Calculations with MACE-MPA-0 in MACE serve to determine the biaxial strain in the (0001) plane at which RbVCl3 (P6_3/mmc) reaches a mean nearest-neighbour distance of 2.696 Å, within 0.001 Å. The accessible settings are limited to 0, +0.75, +1.5 and +2.25 %, and no intermediate values can be run.

The first run, at +1.5 %, gives 2.710 Å. So far the result is too high, and stretching a crystal usually moves its atoms apart. This points to 0 % as the next setting, which yields 2.697 Å. This meets the target of 2.696 Å within the tolerance, and no further runs are needed after two runs.